# Screening films that contain antimony by ionisation energy

Among 12 films that contain antimony, the one with an ionisation energy of 4.727 eV, within 0.040 eV, is sought. The ionisation energy is calculated for one candidate at a time, with PBEsol in VASP 6.6.1.

The mean nearest-neighbour distance of each candidate is known from earlier calculations. The values are listed below.

```
candidate           crystal structure                    film  mean nearest-neighbour distance (Å)
GaSb(10-10)                  wurtzite                  11.2 Å                                 2.62
Al6Sb3AsP2(010)                    Cm                  12.4 Å                                 2.45
AlInSbAs(11-20)                  P3m1                  10.8 Å                                 2.54
In5Sb3P2(110)                       –  12 Å, P at the surface                                 2.68
Al3Ga2SbAs4(11-20)                R3m                   4.1 Å                                 2.43
YbMg2Sb2(0001)                  P-3m1                  14.8 Å                                 2.87
Al2GaInSb2P2(010)                  Cm                  10.4 Å                                 2.46
In5SbAs3P(11-20)                  R3m                   8.7 Å                                 2.62
SbAs(11-20)                       R3m                   6.1 Å                                 2.60
Al5Sb3As2(100)                  I-4m2                   4.2 Å                                 2.51
Al3SbAsP(010)                      Cm                   4.1 Å                                 2.38
Al3Sb2As(11-20)                  P3m1                   6.4 Å                                 2.56
```

Earlier results are available for films that contain antimony. They show that those with a larger mean nearest-neighbour distance mostly have a lower ionisation energy, and the candidates are chosen accordingly.

The first candidate is Al3Sb2As(11-20). Its ionisation energy comes out as 5.071 eV. The result is too high. A larger mean nearest-neighbour distance is therefore sought. In5Sb3P2(110) is chosen (2.68 Å), and it gives 4.745 eV. The target of 4.727 eV is met by this crystal. The search stops here.